## Searching crystals of three elements for a chosen band gap

Which of 10 crystals of three elements has a band gap of 4.383 eV, to within 0.200 eV? We calculate the band gap for one candidate at a time, using HSE06 in VASP 6.6.1. Note for beginners: the structures were not relaxed with the same method. That step was done beforehand with PBEsol. We can make use of the mean atomic mass, which is known for every candidate and given in this table.

```
candidate  structure  mean atomic mass (u)
LiGaSe2        I-42d                    59
NaBH4       P4_2/nmc                     6
AlCuCl4        P-42c                    39
SiSn3Se8        C2/m                    85
KNa3I4         Pm-3m                    77
HfSiO4        I4_1md                    45
NaNbSe2     P6_3/mmc                    68
Hf3SiO8         Immm                    58
Sn2SbBr        P-6m2                   110
BaCd2As2       P-3m1                   102
```

Earlier results for crystals of three elements show that those with a higher mean atomic mass mostly have a smaller band gap. We use this to guide our choice.

The search starts with LiGaSe2, for which we obtain 3.224 eV. Since the value is too low, we look for a lower mean atomic mass. AlCuCl4 has 39 u, and its result is 4.517 eV. The answer is AlCuCl4, with 4.517 eV. It took two runs to get there.